Searching crystals of space group R-3m that contain aluminium for one with the wanted elastic constant C33

To find a crystal with an elastic constant C33 of 89.1 GPa (within 20.0 GPa) among 11 crystals of space group R-3m that contain aluminium, I ran PBEsol calculations in VASP 6.6.1, one candidate after another. The table below gives the mean nearest-neighbour distance for each candidate, taken from earlier calculations.

```
candidate   mean nearest-neighbour distance (Å)
Hf2Al3Rh                                 2.7047
Ta2Al3Cu                                 2.6031
Al4C3                                    1.9659
Y2ScAlN4                                 2.2575
Li3Al2                                   2.7146
ScAlIn2N4                                2.2031
Zn2Al3InO8                               1.9478
Ta2Al3Co                                 2.5815
Al2SbP                                   2.6126
ScAl2GaN4                                2.0821
Al4InN5                                  2.0669
```

Earlier results for crystals of space group R-3m that contain aluminium show that those with a larger mean nearest-neighbour distance mostly have a lower elastic constant C33, and I used that to guide the choice.

1. The search began with Al4InN5, giving 585.4 GPa.
2. Being above the target, this pointed towards a larger mean nearest-neighbour distance, so I took Li3Al2 next, with a mean nearest-neighbour distance of 2.7146 Å, and got 91.2 GPa.

This crystal fits the target, so no further candidates needed checking.